## Finding the biaxial strain in the (0001) plane that gives SiC (P6_3mc) the wanted band gap

So here's the problem: for SiC (P6_3mc), what biaxial strain in the (0001) plane gives a band gap of 3.002 eV, to within 0.010 eV? We'll work it out with HSE06@PBE calculations in GPAW 26.7.0. We took the structures as relaxed with PBE and then ran the calculations on them. Runs exist for -3, -2, -1 and 0 %. Those are the only settings we can pick from.

We start at -3 % and get 2.908 eV. So the opening run was at the edge of the range, and it gave too low a value. There is no room to go further out, which means every remaining candidate is on one side. We take -1 % next and get 3.091 eV. Using a straight line through the two latest runs, we'd expect the target at about -2.0 %. We run the nearest setting, -2 %, and get 3.006 eV. That meets the target of 3.002 eV within the tolerance. The search took three runs in total.